The question is which pressure brings the change in volume per atom of HfTiS2O2 (Cmmm) to -7.54 %, within 0.30 %. Calculations with PBE+U in VASP 6.6.1 answer it. Runs are possible only at 4, 8, 12 and 16 GPa.

The search starts at 8 GPa. The result is -5.21 %.

The result lies above the target. With one point, the trend is unknown. The next run, at 12 GPa, gives -7.37 %. This matches the target within the tolerance. The search ends here.